Among 12 crystals that contain oxygen, one with a density of 8.8 g/cm³, within 0.2 g/cm³, was sought. Each candidate was calculated in turn with PBEsol in SIESTA. The following table lists the mean atomic mass of each candidate, which was known before any calculation.

| candidate | structure | mean atomic mass (u) |
|---|---|---|
| Ba2MnHgO4 | P4/mmm | 74.27 |
| BaSrTi2O6 | I4mm | 41.67 |
| Sr2ScTaO6 | R-3 | 49.71 |
| MnAs2O6 | P-31m | 33.42 |
| NbPbO3 | cubic perovskite | 69.62 |
| TiTaO4 | Cmmm | 48.80 |
| ZnCdNiO3 | Imm2 | 47.41 |
| Lu2Si2O7 | C2/m | 47.10 |
| HfWO4 | P2/c | 71.05 |
| ZrSnO4 | I-4m2 | 45.66 |
| Sr2TiRuO6 | Fm-3m | 42.02 |
| WO2 | P2_1/c | 71.95 |

Among crystals that contain oxygen, a higher mean atomic mass mostly went with a higher density in earlier results, and the search made use of this.

1. ZnCdNiO3 was taken as the first candidate. Its density was 6.1 g/cm³.
2. To raise the value, a higher mean atomic mass was needed. NbPbO3, with a mean atomic mass of 69.62 u, came next and gave 8.7 g/cm³.

The value was within the tolerance, so this crystal was taken as the result of the search.